This search looks for the biaxial strain in its plane that gives AlSe (single layer) an ionisation energy of 5.813 eV, within 0.009 eV. All runs use PBEsol in GPAW 26.7.0. Runs can only be done at the following settings: -2, -1, 0, +1 and +2 %.

We start at 0 % and get 5.903 eV. The value is too high, but one run does not show the direction. We try +2 % next and get 5.808 eV. This is close enough to the target of 5.813 eV, which ends the search after two runs. Interpolated between the runs, exactly 5.813 eV falls at about +1.89 %.